At which pressure does the minimum direct gap of AlGa2InO6 (R3) hit 2.809 eV, within 0.010 eV? We find out by running PBE calculations in CP2K 2026.2. All structures used here come from an earlier relaxation with PBEsol. The settings available for runs are 0, 2, 4 and 6 GPa, and only those.

Starting point: 6 GPa, which gives 2.960 eV. Run one was already at the end of the range, and the value was too high. That leaves one direction to go, so the next run used 4 GPa. Result: 2.888 eV. The straight line through the two most recent runs hits the target around 1.8 GPa. At 2 GPa, the nearest available setting, we get 2.812 eV. That result is within the tolerance, which wraps up the search after three runs.